Calculations with PBEsol in the unnamed code were used to determine the share of Si replaced by Sn at which the effective electron mass of Si3Ge3N8 (C2) reaches 0.19 mₑ, within 0.01 mₑ. No settings other than 0, 33.3, 66.7 and 100 % were considered in the calculations.

The search is started at 33.3 %, where 0.27 mₑ is obtained.

This is too high, and the direction cannot be told from one run, so a second run is made at 100 %, giving 0.12 mₑ.

By a linear estimate from the last two runs, the target lies at about 69 %. The run is made at the nearest available setting, 66.7 %, and gives 0.19 mₑ.

The target 0.19 mₑ is thereby reached within the tolerance, and no further runs were made.